One at a time, 9 crystals of space group I4_1md are examined with PBE in CP2K 2026.2 to find a crystal whose maximum zone-centre phonon frequency without LO shift comes to 258 cm⁻¹, within 10 cm⁻¹.

The table below gives the known mean atomic mass of every candidate.

\begin{tabular}{lr}
\hline
candidate & mean atomic mass (u) \\
\hline
WP & 107.41 \\
Y2TeS2 & 73.91 \\
TaP & 105.96 \\
NbAs & 83.91 \\
NbN & 53.46 \\
NbP & 61.94 \\
MoP & 63.46 \\
B2TeS2 & 42.67 \\
TaAs & 127.94 \\
\hline
\end{tabular}

In crystals of space group I4_1md, as earlier calculations show, a higher mean atomic mass mostly coincides with a lower maximum zone-centre phonon frequency without LO shift. The search takes this tendency as its guide.

1. Calculated first, WP has a maximum zone-centre phonon frequency without LO shift of 443 cm⁻¹.
2. Too high, then. Moving to a higher mean atomic mass leads to TaAs (127.94 u), for which the calculation returns 251 cm⁻¹.

The result identifies this crystal as the one sought, which concludes the search.